This page records a search for the pressure at which the shortest interatomic distance of CaSnSe3 (cubic perovskite) comes to 2.639 Å, with a tolerance of 0.002 Å. All runs use PBE in the unnamed code. The runs are restricted to -2, -1, 0, 0.3, 0.7, 1.5, 3, 5, 7.5 and 10 GPa. No other settings can be used.

We start at 0 GPa, which gives 2.645 Å. As pressure usually brings the atoms closer together, and the result so far is too high, 1.5 GPa is tried next. It yields 2.617 Å. A linear estimate from the last two runs gives about 0.32 GPa. The nearest setting we can use is 0.3 GPa, and it yields 2.639 Å. The result lies within the tolerance, which ends the search after three runs.